Task: find the share of Ca replaced by Zn at which CaTe (NiAs type) has a mean nearest-neighbour distance of 2.8869 Å ± 0.0080 Å, using r2SCAN in the unnamed code. Only 0, 33.3, 50, 83.3 and 100 % are available as settings for the runs.

At 33.3 %, the first result is 3.0942 Å.

Too high. With a single point the direction is unknown, so we try 50 %, which gives 3.0181 Å.

A linear estimate based on the last two runs gives about 79 %. The closest setting available is 83.3 %, with 2.8911 Å.

That meets the target 2.8869 Å within the tolerance. Search complete after three runs.

Below are the runs described above, in order of execution.

```json
[
  {"share replaced (%)": 33.3, "mean nearest-neighbour distance (Å)": 3.0942},
  {"share replaced (%)": 50, "mean nearest-neighbour distance (Å)": 3.0181},
  {"share replaced (%)": 83.3, "mean nearest-neighbour distance (Å)": 2.8911}
]
```